# Finding the thickness of a film with (110) faces that gives BN (zinc blende) the wanted mean nearest-neighbour distance

In this exercise, the thickness of a film with (110) faces is varied until the mean nearest-neighbour distance of BN (zinc blende) lies within 0.003 Å of 1.489 Å. The mean nearest-neighbour distance is calculated with PET-OMat-S in UPET. Runs can only be set up at the following settings: 5.1, 9, 12.8 and 16.7 Å.

The search begins at 12.8 Å, which gives 1.535 Å. The value is too high. One run alone does not tell the direction, so we try 5.1 Å next and get 1.488 Å. That is close enough to 1.489 Å to lie within the tolerance, so the search stops after two runs.